Pressure as a means of setting the density of BaZnF4 (R-3m)

For BaZnF4 (R-3m), the question is which pressure brings the density to 5.546 g/cm³, within 0.060 g/cm³. This is answered by calculations with PBEsol in GPAW. Runs are limited to 0, 5, 10 and 15 GPa, and no intermediate settings are available.

Starting at 15 GPa, we obtain 6.388 g/cm³. Physically, pressure raises the density. As the value so far is too high, the next run was made with 10 GPa, which yields 5.753 g/cm³.

Moving further in the same direction, to 5 GPa, is the next step, since the last one was right but insufficient. It gives 5.506 g/cm³. The deviation from the target is now within the tolerance. In all, three runs were made. The interpolated setting for exactly 5.546 g/cm³ is about 5.81 GPa.